Selecting from crystals of space group P3m1 by density of states near the Fermi level

Which of 8 crystals of space group P3m1 has a density of states near the Fermi level of 0.435 states/eV per atom, within 0.030 states/eV per atom? We calculate the density of states near the Fermi level for one candidate at a time, with PBEsol in Quantum ESPRESSO.

We already know the volume per atom of every candidate from earlier calculations. Here they are.

| candidate | volume per atom (Å³) |
|---|---|
| WMoSi2C4 | 11.378 |
| In4Sb3P | 32.107 |
| RhPbAsP | 23.218 |
| Al2GaCu2 | 14.473 |
| Co3Cu2Pd | 11.579 |
| Si3Sn2C | 20.657 |
| InBSb2 | 25.287 |
| FeNiPt | 12.571 |

Earlier data on crystals of space group P3m1 show a trend. Those with a larger volume per atom mostly have a lower density of states near the Fermi level. We let this trend guide the search.

We start with Al2GaCu2. The result is 0.308 states/eV per atom.

The result lies below the target. The next candidate needs a smaller volume per atom. We take WMoSi2C4 (11.378 Å³) and get 0.440 states/eV per atom.

So this crystal is the one we want. The search ends.